The question is at which share of Ca replaced by La the density of Ca (fcc) reaches 2.7 g/cm³, within 0.3 g/cm³. I answered it with PBEsol calculations in Quantum ESPRESSO 7.5. We can only run at 0, 25, 50, 75 and 100 %, which means the closest match among those is the best we can report.

The first setting tried is 0 %, which gives 1.6 g/cm³. Since the first run used an extreme setting and its value was too low, the search can only move one way from there. The next run, with 25 %, gave 2.7 g/cm³. This one is inside the tolerance, which ends the search.